Which of 12 crystals with the zinc-blende structure has a Debye temperature of 443 K, within 20 K? The Debye temperature is calculated with PET-OMAD-S in UPET, one candidate at a time. Values of the mean nearest-neighbour distance from earlier calculations are collected below for all candidates.

| candidate | mean nearest-neighbour distance (Å) |
|---|---|
| BeSe | 2.22 |
| AlSb | 2.67 |
| GaSb | 2.65 |
| MgSe | 2.57 |
| InSb | 2.82 |
| CdTe | 2.81 |
| AgBr | 2.66 |
| BSb | 2.26 |
| NbC | 2.08 |
| PdTe | 2.59 |
| GeC | 1.98 |
| BAs | 2.07 |

Guiding the choice here is a trend from earlier results for crystals with the zinc-blende structure, in which a larger mean nearest-neighbour distance mostly comes with a lower Debye temperature.

The search begins with PdTe, which gives 97 K. Too low. Next comes BAs, whose mean nearest-neighbour distance is smaller at 2.07 Å, and it gives 624 K. From a linear estimate through the last two results, the target lies near a mean nearest-neighbour distance of 2.25 Å. The closest remaining candidate is BSb, at 2.26 Å, giving 427 K. That value lies within the tolerance, and the search among crystals ends here after three runs.